**Screening films with (11-20) faces for a target surface energy**

The task is to find which of 13 films with (11-20) faces has a surface energy of 0.303 J/m², within 0.040 J/m². The surface energy is calculated for one candidate at a time with PET-OMat-S+D3(BJ) in UPET 0.3.1.

The table below lists the mean nearest-neighbour distance of each candidate, taken from earlier calculations.

```
candidate,crystal structure,film,mean nearest-neighbour distance (Å)
InAgAsI(11-20),R3m,4.3 Å,2.60
HgCdTe2(11-20),R3m,6.9 Å,2.80
CuAuI2(11-20),P3m1,4.4 Å,2.55
ZrHfNi2Sn2(11-20),R3m,4.3 Å,2.49
Ga3AsP2(11-20),P3m1,7.8 Å,2.36
AlGaCu2O4(11-20),P-3m1,5.9 Å,1.84
Ga2In3Sb2As3(11-20),R3m,4.3 Å,2.57
LaGdO3(11-20),P3m1,7.6 Å,2.25
LaLuO3(11-20),P3m1,7.5 Å,2.18
ZnTe(11-20),wurtzite,10.7 Å,2.61
AlIn3P4(11-20),P3m1,8.1 Å,2.46
Al2Ga3P5(11-20),R3m,5.8 Å,2.34
GaInBiAs(11-20),R3m,8.9 Å,2.59
```

For films with (11-20) faces, earlier results indicate that the surface energy is mostly lower where the mean nearest-neighbour distance is larger. This trend is used to select the next candidate.

AlIn3P4(11-20) is calculated first. Its surface energy is 0.768 J/m². This is above the target, so a crystal with a larger mean nearest-neighbour distance is taken next: ZnTe(11-20), with a mean nearest-neighbour distance of 2.61 Å. It gives 0.418 J/m². With the value too high, the next choice is HgCdTe2(11-20), whose mean nearest-neighbour distance of 2.80 Å is larger. The calculation gives 0.329 J/m². This lies within the tolerance, which identifies this crystal as the one sought.